This search goes through 11 crystals of space group P3m1 looking for a band gap of 3.07 eV within 0.05 eV. The band gap of each candidate comes from a separate LDA calculation in CP2K. We started from structures that had been relaxed with r2SCAN. For every candidate the mean atomic mass is known in advance, as shown here.

| candidate | mean atomic mass (u) |
|---|---|
| MgCd7Se2S6 | 73 |
| Mg4TeSeS2 | 46 |
| Al3In3Sb4N2 | 78 |
| In3P2N | 70 |
| Al3In3Sb4As2 | 89 |
| AgGaS2 | 60 |
| MgHg7Se2S6 | 111 |
| Zn2CdSe3 | 80 |
| GaBN2 | 27 |
| Al3In3Sb4P2 | 81 |
| MgZn7Se2S6 | 52 |

Among crystals of space group P3m1, a higher mean atomic mass has mostly gone with a smaller band gap in earlier results, and the search uses this to choose candidates.

First up is In3P2N. The calculation gives a band gap of 0.00 eV. Since we fell short, the next choice is GaBN2, with a lower mean atomic mass of 27 u. Its result is 3.04 eV. Since the value is within the tolerance, this is the crystal the search was meant to find.